Reaching a target lattice parameter c in Mg3Sb2 (P-3m1) by varying the pressure

Which pressure gives Mg3Sb2 (P-3m1) a lattice parameter c of 7.21 Å, within 0.01 Å? We find out by calculation with revTPSS in VASP. Only the settings 0, 1, 2, 3 and 4 GPa are open to us.

The search starts at 3 GPa, which gives 7.06 Å. So far the value is too low. We know that pressure usually shortens the lattice parameters. The search therefore moves to 1 GPa. The result is 7.16 Å.

Fitting a straight line to the last two runs gives about 0.0 GPa. So the next run is at 0 GPa. It gives 7.21 Å. This meets the target within the tolerance. The search took three runs.